We searched for the pressure that brings the mean nearest-neighbour distance of NbW2MoS8 (P3m1) to 2.4093 Å within 0.0010 Å, using PBE+D3(BJ) in VASP. The possible settings are 0, 1, 2 and 4 GPa, and no others.

The run at 0 GPa comes first and gives 2.4187 Å. Because pressure usually brings the atoms closer together, a result that is too high points to 2 GPa. That run gives 2.4116 Å.

Right direction, too short a step. Going on to 4 GPa gives 2.4051 Å. No available setting reaches 2.4093 Å within tolerance. It lies between the results for the neighbours 2 GPa and 4 GPa, of which 2 GPa is closer, with 2.4116 Å. A straight line between them gives about 2.7 GPa.